**Search among crystals that contain zinc for a target effective hole mass**

This search looks among 14 crystals that contain zinc for an effective hole mass of 3.3 mₑ, within 0.1 mₑ, calculating one candidate at a time with PBE in CP2K 2026.2. From earlier calculations, the band gap is known for every candidate:

```
candidate          band gap (eV)
Zn3AlInO6 (R3m)              1.3
Mg2Zn5CdSe8 (R3m)            0.9
ZnSnO2 (P3m1)                0.6
CaMgZnN2 (P2/c)              1.3
Zn4SnS5 (R3m)                1.4
ZnCdSeS (Cm)                 1.0
Zn5CdSe3S3 (P3m1)            1.1
Mg5ZnSe6 (Cmmm)              0.5
HfZn2SnO6 (R3)               2.5
Y2ZnO4 (R3m)                 2.3
ZnHgS2 (P3m1)                0.4
ZnPbTe2 (R3m)                0.5
Li2ZnSnS4 (I-4)              2.1
Zn3Cd2Se2S3 (R3m)            0.7
```

In earlier results for crystals that contain zinc, crystals with a larger band gap mostly show a larger effective hole mass, and the candidates are chosen accordingly.

Mg5ZnSe6 is the first candidate. Its effective hole mass is 0.5 mₑ. Too low. Next comes Y2ZnO4, whose band gap is larger at 2.3 eV, and it gives 2.6 mₑ. HfZn2SnO6 follows, as its band gap of 2.5 eV is larger and the last result was too low. The result is 3.3 mₑ. The search is complete, since this crystal's result is within the tolerance.